For GeSeS (single layer), which biaxial strain in its plane brings the film height to 2.846 Å, give or take 0.007 Å? We find out by running LDA in CP2K. Only the settings -3, -1.5, 0, +1.5 and +3 % can actually be computed here.

A first run at 0 % comes out at 2.872 Å.

This lies above the target. To see which way the value moves, we run at +3 % as well and get 2.826 Å.

A linear estimate from the last two points puts the target near +1.7 %, so we run at +1.5 %, the closest setting, and get 2.850 Å.

This lands close enough to 2.846 Å, and we stop.